Our goal: tune the thickness of a film with (100) faces until the mean nearest-neighbour distance of BeO (P4_2/mnm) comes to 1.5671 Å, to within 0.0020 Å. Each run is a SevenNet-0 calculation done in SevenNet 0.13.0. The list of possible settings is short: 4.6, 7, 9.3 and 11.6 Å. Nothing outside that list can be run.

We begin at 4.6 Å, which gives 1.5506 Å. Starting at the edge of the available settings gave a value below what we want. Nothing lies past that edge, so the search can only continue inward, with 9.3 Å. That run gives 1.5819 Å. The runs at 4.6 Å and 9.3 Å bracket the target. At 7 Å, between them, we get 1.5668 Å. This is close enough to 1.5671 Å, and we can stop after three runs.